Ge (diamond): adjusting biaxial strain in the (001) plane to reach a chosen strain normal to the plane

The question here is which biaxial strain in the (001) plane gives Ge (diamond) a strain normal to the plane of -1.1 %, within 0.2 %. We calculate the strain normal to the plane with PBEsol, using GPAW. The calculations are possible at -2.4, -1.2, +1.2 and +2.4 % and at no other setting.

At -1.2 %, our first run yields 0.9 %.
So far the result is too high. We know that a crystal that is stretched in a plane usually gets thinner across it. This points to +1.2 %, which yields -1.0 %.
The search stops here, with two runs in total, because this value matches -1.1 % closely enough.